### Biaxial strain in the (001) plane as a control on the minimum direct gap of SnO2 (rutile)

Calculations with PBE in VASP serve to locate the biaxial strain in the (001) plane at which SnO2 (rutile) reaches a minimum direct gap of 0.496 eV, within 0.010 eV. Runs are possible at -1, 0, +1 and +2 % only, so the answer has to be one of these settings.

With the setting at 0 %, the first result is 0.632 eV. This is too high, and one run does not show which way to go, so a second run is made at -1 %. It gives 0.713 eV. According to a straight line through the two latest runs, the target should be met near +1.7 %. The nearest setting, +2 %, gives 0.498 eV. This is within the tolerance, and the search ends after three runs.